I want the pressure that brings the mean nearest-neighbour distance of Ti3Al (P6_3/mmc) to 2.7739 Å, within 0.0020 Å, and I find it through PET-OMAD-S calculations in UPET. The available settings are 0, 1.5, 3 and 4.5 GPa. I cannot run the calculation at any other value.

At 0 GPa, the first calculation yields 2.7970 Å. The value so far is too high. Since pressure usually brings the atoms closer together, I moved to 1.5 GPa, which gave 2.7853 Å. A straight line through the last two runs reaches the target at about 3.0 GPa. The nearest available setting is 3 GPa, which gives 2.7739 Å. This result is close enough to the target of 2.7739 Å, and I end the search after three runs.